For BaGe3SnO9 (P-6c2), I searched for the pressure that gives a lattice parameter c of 10.1220 Å within 0.0200 Å, using PBEsol in VASP 6.6.1. There are no runs outside 0, 4, 8 and 16 GPa, so intermediate settings cannot be checked.

The initial calculation at 0 GPa gives 10.3291 Å. Current result: too high. Pressure usually shortens the lattice parameters, so the correction points one way, and 4 GPa is the next run. It gives 10.2444 Å. A straight-line estimate through the last two runs gives about 9.8 GPa. Running the nearest setting, 8 GPa, yields 10.1722 Å. That step went the right way but not far enough, so next is 16 GPa: 10.0521 Å. Result: no match. The neighbouring settings 8 GPa and 16 GPa straddle 10.1220 Å, and neither is within the tolerance. 8 GPa is nearest, at 10.1722 Å, and a linear estimate between them places the target at about 11.3 GPa.